**Value of the share of As replaced by Si for a chosen maximum atomic spin moment in EuRh2As2 (I4/mmm)**

The maximum atomic spin moment of EuRh2As2 (I4/mmm) should reach 6.420 μB, within 0.004 μB. The share of As replaced by Si needed for this is found from PBEsol calculations in VASP 6.6.1. Calculations are available only at the following settings: 0, 50, 75 and 100 %.

At 50 %, the first run yields 6.451 μB.

The result lies above the target, and one run cannot show which way to move. The run at 100 % gives 6.422 μB. The result meets the target of 6.420 μB within the tolerance, so no further run is needed. The search took two runs.